The search covers 11 crystals that contain germanium, looking for a band gap of 0.37 eV with a tolerance of 0.09 eV. Each candidate is calculated separately with RPBE in GPAW. The crystal structures had been relaxed beforehand with PBEsol. For all candidates, the mean atomic mass is available beforehand:

```
candidate     structure  mean atomic mass (u)
SiGe2SnO8          P2/m                  35.0
In2GeSnO7            Cm                  48.5
SiGe4SnN8          C2/m                  39.2
Cd2SiGeO6            R3                  42.2
GeSnPb3C3            Pm                 106.1
Mg4Hf2SiGeN8         P1                  41.7
SiGe5N8            R-3m                  35.9
PdPtSiGe             Pm                 100.6
GeSeS                C2                  61.2
SiGe3            P6_3mc                  61.5
WGe4PbO8           P2/m                  57.8
```

For crystals that contain germanium, earlier results link a higher mean atomic mass with a smaller band gap in most cases, which indicates where to look next.

First, PdPtSiGe is calculated, giving a band gap of 0.00 eV. This is too low, so a crystal with a lower mean atomic mass is next: SiGe3, with 61.5 u. It gives 0.35 eV. With this result the crystal sought is found, and no further candidates are examined.